This example searches among 13 crystals of three elements. The goal is a Debye temperature of 243.09 K, within 20.00 K. Each run calculates one candidate with PET-OMat-S in UPET. Each candidate's mean nearest-neighbour distance is known from earlier calculations and is shown in the table.

\begin{tabular}{lrr}
\hline
candidate & structure & mean nearest-neighbour distance (Å) \\
\hline
CdNi2O4 & I4\_1/a & 1.97 \\
MgIr3N & Pm-3m & 2.22 \\
Co2NiPt & C2/m & 2.52 \\
TaAl2Ru3 & P4/mmm & 2.64 \\
ZrWC2 & P4/mmm & 2.24 \\
Fe2PdPt5 & I4/mmm & 2.76 \\
Al2PN & Cm & 2.03 \\
Cd4Te3S & Pm-3m & 3.00 \\
GaAuO2 & R-3m & 2.05 \\
VPdSi & P-62m & 2.48 \\
CoHS2 & Cmcm & 1.94 \\
InCuSn & P3m1 & 2.72 \\
Ag2PSe & R-3m & 2.65 \\
\hline
\end{tabular}

Earlier results for crystals of three elements show that those with a larger mean nearest-neighbour distance mostly have a lower Debye temperature. We use this to choose the next candidate. The first candidate is VPdSi. Its Debye temperature comes out as 426.61 K. This is too high. So we pick a crystal with a larger mean nearest-neighbour distance: Cd4Te3S, with 3.00 Å. It gives 206.44 K. The result lies below the target. So we turn to Fe2PdPt5, which has a smaller mean nearest-neighbour distance of 2.76 Å. Its value is 295.78 K. After three runs, the search ends without a match for 243.09 K. The mean nearest-neighbour distance we need lies between 2.76 Å and 3.00 Å. This follows from the results and the rule that guided the search. No untried candidate lies in that window. The closest value we found was 206.44 K, for Cd4Te3S.